Here the question is which of 12 crystals of space group Cmmm gives a density of 7.6 g/cm³. A deviation of 0.2 g/cm³ is allowed. The density is calculated candidate by candidate, using PBE in Quantum ESPRESSO. Each candidate comes with a known mean atomic mass. The values are listed here.

```
candidate	mean atomic mass (u)
Fe3CoNi2Sn6	88.0
ZrTi3N4	36.4
Fe3Co2NiSn6	88.0
TaNb	136.9
CoNi2Pd	70.7
LaAl2Co	63.0
YRu2ReSi2	88.9
BaSrHf2O6	67.8
ZrHfO4	55.6
TaNbO4	56.3
Mn2AlB2	31.7
VBiN2F2	54.3
```

Among crystals of space group Cmmm, a higher mean atomic mass mostly goes with a higher density. Earlier results show this. We use it to pick the next candidate.

The first candidate is YRu2ReSi2. Its density comes out at 9.0 g/cm³. Too high. The next candidate needs a lower mean atomic mass. That is BaSrHf2O6, at 67.8 u. Its result is 7.7 g/cm³. That is close enough to 7.6 g/cm³. So this crystal is the answer. It took two runs.